Using SevenNet-l3i5 in SevenNet, we calculate the minimum optical phonon frequency of 9 crystals of space group Cm one by one until one comes within 3.0 cm⁻¹ of 68.2 cm⁻¹. For each candidate the mean atomic mass is already available:

```
candidate     mean atomic mass (u)
TaNbAl2O8                     38.0
AlGa3In2N6                    45.8
Fe3Co3Ni4Pd2                  66.0
TaNb2CO2                      68.5
Ge5Te3SeS                     85.7
AlIn4As4N                     80.0
Hg4TeSeS2                    134.1
CrW2MoN4                      71.5
Al3Ga2InSb6                   88.8
```

Earlier results for crystals of space group Cm show that those with a higher mean atomic mass mostly have a lower minimum optical phonon frequency. We use that to pick the next candidate.

The first candidate, Ge5Te3SeS, gives 37.0 cm⁻¹. To bring the value up, we choose a crystal with a lower mean atomic mass, namely Fe3Co3Ni4Pd2 (66.0 u). The result is 68.5 cm⁻¹. This is close enough to the target of 68.2 cm⁻¹, so the search ends with this crystal after two runs.